## Tuning the mean nearest-neighbour distance of Nb2O2F3 (C2/c) by varying the biaxial strain in the (001) plane

This search looked for the biaxial strain in the (001) plane that gave Nb2O2F3 (C2/c) a mean nearest-neighbour distance of 2.009 Å, within 0.001 Å. The mean nearest-neighbour distance was calculated with PET-MAD-S 1.6, using UPET 0.3.1. We were able to run the calculations at 0, +1, +2 and +3 % and at no other settings.

The first run, at +2 %, gave 2.018 Å. At this point the value was too high. From physics, stretching a crystal usually moves its atoms apart. Following this, +1 % was run next and gave 2.014 Å. The last two runs, joined by a straight line, pointed to about −0.2 %. Since the nearest available setting was 0 %, the run was made there. It gave 2.009 Å. This was within the tolerance of the target, so the search ended.

The table below gives every run that was made, in the order in which it was done.

```
strain (%)  mean nearest-neighbour distance (Å)
2                                         2.018
1                                         2.014
0                                         2.009
```